The task is to find the biaxial strain in the (001) plane at which NbMo (Cmm2) has a density of 9.77 g/cm³, to within 0.01 g/cm³. Each run uses PBEsol in VASP. Runs can only be done at -1.5, -1, -0.5 and 0 %. Nothing in between is available.

The first run, at 0 %, gives 9.62 g/cm³.

So far the result is too low. It is known that stretching a crystal usually lowers its density. This points to -1 % as the next setting, and it gives 9.72 g/cm³.

A straight line through the two latest runs crosses the target at about -1.50 %. The run at -1.5 %, nearest to this, gives 9.77 g/cm³.

This meets the tolerance, which ends the search after three runs.